In this example, the strain along [001] under uniaxial stress is sought at which the volume per atom of ZrPdSe4 (P2/m) reaches 22.587 Å³, within 0.020 Å³. The question is answered by calculations with rev-vdW-DF2 in VASP 6.6.1. Runs are restricted to a fixed set of settings, namely -2.4, -1.2, 0, +1.2 and +2.4 %.

The first run is made at +1.2 %, and a value of 22.699 Å³ is obtained.
A value that is too high has been obtained. As stretching a crystal usually gives it more volume, the next run is made at 0 %. This run yields 22.599 Å³.
This is within the tolerance, so the search is complete.